# Pressure of TiO2 (anatase) versus uniaxial strain along x: search for a target value

For TiO2 (anatase), the uniaxial strain along x giving a pressure of 2.9 GPa (within 0.3 GPa) is determined by PBEsol calculations in the unnamed plane-wave code. Results can be obtained for -3, -2.4, -1.8, -1.2 and -0.6 %, but not for intermediate or other settings.

The run at -0.6 % comes first and gives 1.4 GPa.

As the value is too low and stretching a crystal lowers the pressure in it, the next run uses -1.2 %. The result is 2.8 GPa.

This lies within the tolerance, and the search is complete.